# Control of lattice parameter a in ZrHf2Cr3N6 (Amm2) by pressure

Problem: determine the pressure that gives ZrHf2Cr3N6 (Amm2) a lattice parameter a of 4.2855 Å ± 0.0020 Å. Method: SevenNet-0, as run in SevenNet. Only the settings 0, 4, 8 and 12 GPa can be computed.

At 4 GPa, the starting point, the result is 4.3156 Å. The value so far is too high. Since pressure usually shortens the lattice parameters, the next setting is 8 GPa, which gives 4.3010 Å.

The last two results, joined by a straight line, meet the target at about 12.2 GPa. At 12 GPa, the available setting closest to this, the result is 4.2859 Å. This agrees with the target of 4.2855 Å to within the tolerance, which ends the search after three runs.